For GaBSbP (P3m1), we searched for the biaxial strain in the (0001) plane yielding a minimum direct gap of 0.60 eV within 0.04 eV, with each run calculated at the LDA level in GPAW. All calculations were carried out on structures that had been relaxed beforehand using PBEsol. Runs can be carried out only at 0, +1.5, +3 and +4.5 %, with no intermediate settings.

The search starts at 0 % with a result of 0.93 eV.
With the first run placed at one end of the range of settings and its result too high, all remaining candidates lie on a single side. Among them, +3 % comes next, and it gives 0.47 eV.
The linear estimate based on the last two runs is about +2.2 %, and the closest setting that can be used, +1.5 %, gives 0.69 eV.
Between the neighbouring settings +1.5 % and +3 %, the result passes through the target of 0.60 eV, yet neither of them lies within the tolerance. The setting +1.5 % comes closest, giving 0.69 eV, and a straight line between the two results reaches the target at about +2.1 %.

Each of the runs mentioned above appears in the table below, which preserves the order of execution.

```
strain (%),minimum direct gap (eV)
0,0.93
3,0.47
1.5,0.69
```